**Searching crystals that contain aluminium for a crystal with a chosen formation energy**

Among 10 crystals that contain aluminium, the search looks for one whose formation energy comes to −0.74 eV/atom, give or take 0.10 eV/atom, calculating candidates one by one with MACE-MPA-0 in MACE. Earlier calculations already provide the mean nearest-neighbour distance of each candidate, listed in the table below.

| candidate | mean nearest-neighbour distance (Å) |
|---|---|
| Li4AlAgAu2 (R-3m) | 2.657 |
| Sc2AlGaSiO8 (Cm) | 1.883 |
| AlInS3 (C2/m) | 2.417 |
| Y2ScAlO6 (R3) | 2.031 |
| AlN (Pa-3) | 1.838 |
| Y3Al3Ga2N8 (Pm) | 1.975 |
| Al3Cu (Cu3Au type) | 2.767 |
| AlNi6Cu (P4/mmm) | 2.505 |
| AlGa7Sb3As5 (Cm) | 2.521 |
| Mg2AlInO5 (P6_3/mmc) | 1.955 |

Past results for crystals that contain aluminium suggest that a larger mean nearest-neighbour distance mostly comes with a higher formation energy. The search leans on that tendency when picking candidates.

The first candidate is Sc2AlGaSiO8, and its formation energy comes out at −2.92 eV/atom. That is too low, so the next candidate should have a larger mean nearest-neighbour distance: AlNi6Cu, with 2.505 Å. It gives −0.19 eV/atom. On a linear estimate from the last two results, the target lies at a mean nearest-neighbour distance near 2.380 Å. AlInS3, with 2.417 Å, is the closest of the remaining crystals and gives −0.74 eV/atom. This result is close enough to the target of −0.74 eV/atom, which makes this crystal the one sought.